Among 11 crystals that contain carbon, we look for a band gap of 2.05 eV within 0.10 eV, calculating one candidate after another with TPSS in VASP 6.6.1. Below is the mean nearest-neighbour distance of each candidate, as obtained in earlier calculations.

```
candidate  structure  mean nearest-neighbour distance (Å)
TiNbAlC        P-6m2                               2.3191
GeC         wurtzite                               1.9733
SrCN2           R-3m                               1.5890
Ti2Nb2CN3       Cmmm                               2.1605
In4CO4        Cmc2_1                               2.1077
ZrSiC2          P3m1                               1.9570
Ta2W3C2N3         Pm                               2.2019
Al4CO4        Cmc2_1                               1.8098
ZrAlC2        P4/mmm                               2.2342
ZrTaC2        P4/mmm                               2.2850
SiC           P6_3mc                               1.8886
```

Among crystals that contain carbon, a larger mean nearest-neighbour distance has mostly gone with a smaller band gap in earlier results, and the search uses this as a guide.

We begin with ZrAlC2, which gives 0.00 eV. The result falls short of the target. We move to a smaller mean nearest-neighbour distance and take ZrSiC2 (1.9570 Å), which yields 0.87 eV. Too low. The next choice is Al4CO4, whose mean nearest-neighbour distance of 1.8098 Å is smaller, and its result is 4.00 eV. Linear estimate from the last two results: a mean nearest-neighbour distance of about 1.9015 Å. The nearest remaining candidate, SiC at 1.8886 Å, gives 1.99 eV. This crystal falls within the tolerance and is therefore the match. The search took four runs.